Among 12 crystals that contain tin, we search for one whose minimum direct gap is 3.2 eV within 0.1 eV. The candidates are calculated one by one with r2SCAN, using the unnamed code. Earlier calculations provide the volume per atom of every candidate, as summarized in the following table.

| candidate | volume per atom (Å³) |
|---|---|
| GeSnTe2 (R-3m) | 29.4 |
| HfTi2SnO8 (P2) | 12.7 |
| Si5SnN8 (Pm) | 11.3 |
| SnSiO4 (P2) | 13.9 |
| Cs2SnI6 (Fm-3m) | 46.1 |
| InAgSnO4 (Pmc2_1) | 13.2 |
| SnPb4Te2S3 (I4mm) | 29.6 |
| Si3SnO8 (P1) | 18.9 |
| HfSn3O8 (P-42m) | 11.3 |
| Sn4TeSe2S5 (Cm) | 26.0 |
| HfGe2SnO8 (I-4) | 10.3 |
| BaSr2MgSn2O8 (P-3m1) | 15.3 |

In crystals that contain tin, as earlier results show, the minimum direct gap mostly decreases as the volume per atom becomes larger. This served as our guide in the search.

We start with SnPb4Te2S3, which gives 0.2 eV.

Since the value is too low, the next choice is HfGe2SnO8, with a smaller volume per atom of 10.3 Å³. Its result is 3.2 eV.

This crystal therefore meets the requirement, which completes the search after two runs.